To find a crystal with a maximum atomic spin moment of 2.7 μB, within 0.1 μB, among 8 films that contain palladium, we calculate the maximum atomic spin moment of the candidates one by one, with LDA in SIESTA. Before these calculations, the structures had been relaxed with a different method, PBE.

From earlier calculations we already know the density of states near the Fermi level of every candidate. They are collected here.

```
candidate,crystal structure,film,DOS within 0.2 eV of the Fermi level (states/eV per atom)
Co2Pd(11-20),CdI2 type,5.3 Å,1.1
NiPd5(10-10),P-3m1,9.6 Å,2.0
Ni2Pd(101),I4/mmm,12.9 Å,1.9
Fe2CoPd(110),P4/mmm,5.8 Å,0.8
FePd(11-20),R-3m,9.5 Å,0.9
MnZnPd4(010),P2_1/m,6.2 Å,0.4
Fe6CoPd(010),–,"8 Å, Pd at the surface",1.0
CoPd(11-20),R-3m,5.4 Å,1.4
```

For films that contain palladium, earlier results suggest that where the density of states near the Fermi level is higher, the maximum atomic spin moment is mostly smaller. That points us toward the next candidate. For Fe2CoPd(110), the first candidate, the maximum atomic spin moment is 3.0 μB. That is too high, so we turn to a crystal with a higher density of states near the Fermi level: FePd(11-20), whose density of states near the Fermi level is 0.9 states/eV per atom. It gives 3.1 μB. Contrary to the rule of thumb, FePd(11-20) took us further from the target. The density of states near the Fermi level alone does not decide the outcome, and we carry on. We are above the target, so we move to a higher density of states near the Fermi level and take Co2Pd(11-20) (1.1 states/eV per atom). The result is 1.9 μB. The straight line through the two most recent results meets the target at a density of states near the Fermi level near 1.0 states/eV per atom. So Fe6CoPd(010) is next, at 1.0 states/eV per atom, and it gives 2.8 μB. The search is complete after four runs, since this crystal meets the requirement.